Finding the biaxial strain in the (0001) plane at which TaV2MoCN3 (P3m1) attains a chosen mean nearest-neighbour distance

This section concerns the biaxial strain in the (0001) plane needed for the mean nearest-neighbour distance of TaV2MoCN3 (P3m1) to reach 2.1242 Å, within a tolerance of 0.0030 Å. I ran PBE calculations in the unnamed plane-wave code at successive settings. Calculations can be carried out only at the following settings: -2.4, -1.2, 0, +1.2 and +2.4 %.

I started the search at 0 %, which gave 2.1194 Å.

Given that stretching a crystal usually moves its atoms apart, and that the value so far was too low, the appropriate next setting was +2.4 %. At this setting I found 2.1451 Å.

With the target enclosed by the runs at 0 % and +2.4 %, the next calculation used +1.2 % and yielded 2.1321 Å.

No available setting reached the target. The neighbouring settings 0 % and +1.2 % gave results on either side of 2.1242 Å, but neither fell within the tolerance. The closer of the two was 0 %, with 2.1194 Å, and a linear interpolation between them places the target at about +0.5 %.